Search among crystals of three elements for a target minimum direct gap

Using r2SCAN+rVV10 in VASP 6.6.1, we calculate the minimum direct gap of 8 crystals of three elements one by one until one reaches 0.9 eV within 0.1 eV. Structures come from an earlier relaxation with r2SCAN. The candidates and their known mean atomic masses are listed below.

```
candidate  structure  mean atomic mass (u)
ZrSiO4          Pmmm                  30.6
Ca2NF          P-3m1                  28.3
YSc2N3         P-3m1                  36.8
Sc4InN5         Immm                  36.5
YIn4N5        I4/mmm                  61.8
NaCdSb        P4/nmm                  85.7
BaAu2S2       I4/mmm                 119.1
Ag3PS4        Pmn2_1                  60.4
```

Earlier results for crystals of three elements show that those with a higher mean atomic mass mostly have a smaller minimum direct gap. This guides the choice.

1. Ag3PS4 comes first and gives 1.6 eV.
2. Since the value is too high, we pick BaAu2S2, whose mean atomic mass is higher at 119.1 u. The result is 0.4 eV.
3. A straight line through the last two results puts the target at a mean atomic mass of about 94.6 u. Of the remaining candidates, NaCdSb comes nearest (85.7 u) and gives 0.4 eV.
4. This is too low, so next is a crystal with a lower mean atomic mass: YIn4N5, with 61.8 u. It gives 0.5 eV.

The search has ended without a match. The results so far and the search rule put the wanted mean atomic mass between 60.4 u and 61.8 u, but no untried candidate falls in that range. The closest result came from YIn4N5, with 0.5 eV.